### Locating the biaxial strain in the (010) plane at which Bi2Sb2Te3S3 (Cm) attains a prescribed density

We ask what biaxial strain in the (010) plane brings the density of Bi2Sb2Te3S3 (Cm) to 6.42 g/cm³, allowing a deviation of 0.01 g/cm³. The answer is sought through calculations with MACE-MPA-0+D3(BJ) in MACE. It should be kept in mind that the available settings are restricted to -2, -1, 0, +1 and +2 %, and no calculation can be performed between or beyond them.

Starting at +1 %, one obtains 6.49 g/cm³. It is known that stretching a crystal usually lowers its density. With the current value too high, this fixes the side on which the search must continue, and the run with +2 % returned 6.42 g/cm³. With this value inside the tolerance, the search comes to an end.